At which pressure does the lattice parameter c of TiSnPb2O6 (P4/mmm) come to 7.92 Å? The tolerance is 0.01 Å. Runs are done with PBEsol in VASP. Calculations can be done for 0, 2, 4 and 6 GPa and for no other settings.

Run 1, at 0 GPa: 7.97 Å. Current value: too high. Since pressure usually shortens the lattice parameters, the search moves toward 2 GPa. The run at 2 GPa gives 7.94 Å. Drawing a straight line through the two latest runs points to about 3.3 GPa. So the next run is at 4 GPa, which gives 7.91 Å. This is within the tolerance. The search ends here.